Tuning the mean nearest-neighbour distance of BiS2 (C2/m) by biaxial strain in the (001) plane

This entry determines the biaxial strain in the (001) plane at which the mean nearest-neighbour distance of BiS2 (C2/m) reaches 2.4781 Å, within 0.0005 Å, using PBE+D3 calculations in CP2K. Runs exist for -2, -1, 0, +1 and +2 % only.

The first run, at -2 %, gives 2.4804 Å. Too high a value at the very first setting, which lies at one end of the range, leaves settings on one side only. Of these, 0 % is tried next and gives 2.4758 Å. On a straight line through the previous two results the target falls at about -1.0 %. Running at -1 %, the nearest setting, gives 2.4781 Å. Here the result is close enough to 2.4781 Å to fall within the tolerance, which ends the search.